GaSb (wurtzite): choosing the pressure to obtain a given change in volume per atom

We seek the pressure at which GaSb (wurtzite) attains a change in volume per atom of −6.64 %, within 0.20 %, using PET-MAD-S 1.6 calculations in UPET 0.3.1. Calculations are, however, available only at 1, 2, 3 and 4 GPa, so the answer must be drawn from these settings alone.

The first run, at 1 GPa, gives −1.93 %. At the extreme setting tried first, the value came out too high. This leaves only the settings on one side of it, and of these 3 GPa is the next to be tried, yielding −5.22 %. A straight line through the last two runs reaches the target at about 3.9 GPa. The nearest available setting is 4 GPa, which gives −6.64 %. This falls within the tolerance, and the search concludes after three runs.